For SiGe2SnO8 (Pmmm), the strain along [010] under uniaxial stress is to be found at which the uniaxial stress equals -8.39 GPa to within 0.80 GPa. The question is answered by calculations with rigid-ion Morse, using LAMMPS. No settings other than -2, -1, +1 and +2 % were considered in the calculations.

At +1 %, the first run yields 3.69 GPa.

The next run used -2 %, which gave -8.31 GPa. This setting was chosen on the side indicated by physics, since more stretching needs more tensile stress and the preceding value was too high.

The target -8.39 GPa is thereby reached within the tolerance, and no further runs were made.